# Crystals of space group I4/mmm: identification of a crystal with a target maximum zone-centre phonon frequency without LO shift

Among 10 crystals of space group I4/mmm, one with a maximum zone-centre phonon frequency without LO shift of 211 cm⁻¹ (tolerance 3 cm⁻¹) is sought. Each candidate is calculated in turn at the PET-OMat-S level in UPET 0.3.1. Values of mean nearest-neighbour distance for each candidate, from earlier calculations, are listed below.

\begin{tabular}{lr}
\hline
candidate & mean nearest-neighbour distance (Å) \\
\hline
FeCo4Ni4 & 2.476 \\
FeCo2Ni & 2.499 \\
NiAgSn & 2.653 \\
NiCuSn & 2.562 \\
NiAuSn & 2.702 \\
Mg3SeS2 & 2.599 \\
AlCo2Pt & 2.584 \\
V8Pt & 2.561 \\
BaAu2S2 & 2.852 \\
ThRu2Pb2 & 2.828 \\
\hline
\end{tabular}

Earlier results for crystals of space group I4/mmm show that those with a larger mean nearest-neighbour distance mostly have a lower maximum zone-centre phonon frequency without LO shift. This guides the choice of candidates.

Mg3SeS2 is calculated first and gives 270 cm⁻¹. The result exceeds the target. The next candidate has a larger mean nearest-neighbour distance: ThRu2Pb2 (2.828 Å), which gives 218 cm⁻¹. Too high. Moving to a larger mean nearest-neighbour distance, the next run is BaAu2S2 (mean nearest-neighbour distance 2.852 Å), with a result of 212 cm⁻¹. The result matches the target, which identifies this crystal as the one sought and ends the search.